Suppose we need the uniaxial stress of BP (P6_3/mmc) to be 3.92 GPa, within 0.40 GPa. Calculations with rev-vdW-DF2 in VASP tell us which strain along [1-100] under uniaxial stress achieves this. Calculations are available only at the following settings: -1, -0.5, +0.5 and +1 %.

At +0.5 %, the first run gives 1.89 GPa.

With the result too low, we can rely on a simple physical fact: more stretching needs more tensile stress. The setting that this suggests next is +1 %, and it gives 3.76 GPa. With that, the target is met within the tolerance, and the search ends.